Using GFN1-xTB in tblite, we look for a crystal with a shear modulus of 18.36 GPa, within 3.00 GPa, among 10 crystals of space group P3m1. The candidates are calculated one by one.

We start from the volume per atom of each candidate, which earlier calculations provide. The values are collected below.

```
candidate    volume per atom (Å³)
Si5GeSn2                    24.73
SiGe2Sn3                    28.02
Ga3InP4                     23.16
Al2Ga4As3P3                 22.63
TiSi4C5                     11.29
Al4Ga2As5N                  20.62
SiSn2                       29.76
Al3Ga3SbAs5                 23.57
Al6GaBAs8                   20.85
Si3SnC4                     11.75
```

We pick candidates with one trend in mind. In earlier results for crystals of space group P3m1, a larger volume per atom mostly came with a lower shear modulus.

First we calculate SiGe2Sn3 and obtain 22.18 GPa.

Since we are above the target, we move to a larger volume per atom and try SiSn2, with a volume per atom of 29.76 Å³. This gives 18.49 GPa.

The result is within the tolerance, and this crystal is the one the search was after.